At which biaxial strain in the (001) plane does the mean nearest-neighbour distance of LaPd3 (Cu3Au type) come to 2.909 Å, within a tolerance of 0.004 Å? To answer this, a series of PET-MAD-S 1.6 calculations was run in UPET. Calculations are available only at -3, -2, -1 and 0 %, so the answer can be given only in terms of these settings.

A first calculation at -3 % gives a value of 2.879 Å.

It is established that stretching a crystal usually moves its atoms apart. As the value found up to this point is too low, the search continued at -2 %, where the calculation gave 2.909 Å.

This falls within the tolerance around the target of 2.909 Å, so the search closes after two runs.